The task is to find the strain along [111] under uniaxial stress that gives Si3SnC4 (P-43m) a minimum direct gap of 1.726 eV. The result may differ from the target by 0.010 eV. Each run uses PBE+D3 in CP2K 2026.2. We can run calculations at the following settings only: -3.6, -2.4, -1.2 and 0 %.

The first setting tried is 0 %. The calculation gives 1.920 eV.

With the starting setting at the edge of what is available and its result above the target, the search can only proceed in one direction. It moves to -2.4 %, where the calculation returns 1.793 eV.

The last two runs define a straight line. That line meets the target at about -3.7 %. The next run is at the nearest available setting, -3.6 %, and gives 1.722 eV.

The result falls inside the tolerance. The search is complete.